## Adjusting the pressure to reach a wanted density in Al (fcc)

We want the pressure at which Al (fcc) has a density of 2.897 g/cm³. A deviation of up to 0.020 g/cm³ is acceptable. The calculations use PET-OMat-S in UPET. The calculations are limited to the settings 0, 3, 6, 9 and 12 GPa.

A first calculation at 0 GPa yields 2.728 g/cm³.

The value so far is too low. We know that pressure raises the density. This tells us which side to search. The next setting is 3 GPa, and it gives 2.826 g/cm³.

A straight line through the last two runs reaches the target at about 5.2 GPa. The nearest available setting is 6 GPa. It gives 2.906 g/cm³.

The value matches the target within the tolerance. The search is complete after three runs.

All runs from this exercise are collected in the following table. The order is the order of calculation.

| pressure (GPa) | density (g/cm³) |
|---|---|
| 0 | 2.728 |
| 3 | 2.826 |
| 6 | 2.906 |